LiTaO3 (R-3c): reaching a target minimum direct gap by varying the biaxial strain in the (0001) plane

Search for LiTaO3 (R-3c): at what biaxial strain in the (0001) plane is the minimum direct gap equal to 3.22 eV, within 0.03 eV? Each run is a PBEsol calculation in CP2K. The calculations use structures relaxed beforehand with r2SCAN. Runs are available only at 0, +1.5, +3 and +4.5 %.

First run: 0 %, giving 3.44 eV.

Since the first value was too high and came from an end setting, the search can only move one way. It moves to +3 %, which gives 3.28 eV.

A linear estimate from the last two runs puts the target at about +4.1 %. The next run is at +4.5 %, the nearest setting. Result: 3.15 eV.

The search ends without a match. +3 % and +4.5 % are neighbours, and 3.22 eV falls between their results. Neither is close enough. Closest: +3 % at 3.28 eV. Linear interpolation puts the target near +3.7 %.

All runs are listed below in the order in which they were made.

| strain (%) | minimum direct gap (eV) |
|---|---|
| 0 | 3.44 |
| 3 | 3.28 |
| 4.5 | 3.15 |